We determine the pressure at which Sc2TiPbO6 (R32) attains a lattice parameter c of 14.0385 Å to within 0.0300 Å, using r2SCAN in VASP 6.6.1. Runs can be carried out only at 0, 3, 6 and 9 GPa, with no intermediate settings.

The search begins at 0 GPa, with a result of 14.2395 Å. The value obtained so far is too high. It is known that pressure usually shortens the lattice parameters, so the search moves to 6 GPa and obtains 13.8702 Å.

Linear estimation from the two latest runs gives about 3.3 GPa. The nearest available setting is 3 GPa, which returns 14.0439 Å. The result is close enough to the target of 14.0385 Å, so no further runs are needed.

The complete sequence of runs is given in the table below.

| pressure (GPa) | c (Å) |
|---|---|
| 0 | 14.2395 |
| 6 | 13.8702 |
| 3 | 14.0439 |